For Ta (bcc), which biaxial strain in the (001) plane gives a density of 16.68 g/cm³? Within 0.03 g/cm³ is close enough. Calculations with spline MEAM in LAMMPS 22 Jul 2025 will tell. We can only run the calculations at -2, -1, 0, +1 and +2 %.

At -1 %, the starting point, the value is 16.51 g/cm³.

The current value is too low. It is known that stretching a crystal usually lowers its density. This points towards -2 %, which gives 16.66 g/cm³.

This is within the tolerance, so the search ends.